For W2Mo2Se7S (P3m1), the goal is a minimum direct gap of 0.673 eV, with a tolerance of 0.007 eV. The setting to vary is the biaxial strain in the (0001) plane, and each run is a PBEsol calculation in SIESTA 5.4.2. Before these calculations, the crystal structures were relaxed with r2SCAN+rVV10. The available runs cover 0, +0.5, +1 and +1.5 % and nothing in between.

The search opens at 0 %, where the result is 0.808 eV. The search began at one boundary of the settings, where the value proved too high. Moving to the only side left, it tries +0.5 % and finds 0.760 eV. A straight line through the last two runs reaches the target at about +1.41 %. The nearest available setting is +1.5 %, which gives 0.669 eV. With the target reached within the tolerance, no further runs are needed. In total the search took three runs.

For reference, the runs appear below in the sequence in which they were made.

| strain (%) | minimum direct gap (eV) |
|---|---|
| 0 | 0.808 |
| 0.5 | 0.760 |
| 1.5 | 0.669 |